Target: a lattice parameter c of 5.9117 Å for MnCdFePb (P4mm), within 0.0060 Å. Parameter: pressure. Method: PBEsol in VASP. Permitted settings for the runs: 0, 1.5, 3, 4.5 and 6 GPa.

The first run, at 0 GPa, gives 6.0021 Å. Given that the present value is too high and that pressure usually shortens the lattice parameters, the appropriate next setting is 1.5 GPa. It gives 5.9759 Å.

A straight line through the last two points meets the target at about 5.2 GPa, so the next run is at 4.5 GPa, the nearest available setting. It gives 5.9115 Å. This meets the target of 5.9117 Å within the tolerance, and the search stops here.